In this exercise we ask at which pressure the mean nearest-neighbour distance of ZnF2 (rutile) reaches 1.99 Å, within 0.01 Å. We answer it with PET-MAD-S 1.6 calculations in UPET. Keep in mind that results can be obtained for 0, 4, 8 and 16 GPa only, so those are the settings we can check.

We start at 0 GPa. The result is 2.02 Å.

The value so far is too high. Since pressure usually brings the atoms closer together, the next setting should be 4 GPa. It gives 1.99 Å. This is within the tolerance, so the search ends here.